To find out which strain along [110] under uniaxial stress gives Ga2Cu (P4/mmm) a Fermi velocity of 10.762 ×10⁵ m/s, within 0.010 ×10⁵ m/s, we carry out a series of PBE calculations in FLEUR. Calculations are available only at the following settings: 0, +0.5, +1 and +1.5 %.

At 0 %, the first run gives 10.983 ×10⁵ m/s.

Starting at the limit of the range, the first run gave too high a value. The remaining settings all lie on one side of it. Of these, +0.5 % comes next. Its run gives 10.921 ×10⁵ m/s.

From a linear estimate based on the last two runs, the target should be reached near +1.78 %. The closest setting we can use is +1.5 %, and it yields 10.756 ×10⁵ m/s.

This is close enough to 10.762 ×10⁵ m/s to end the search, which took three runs in total.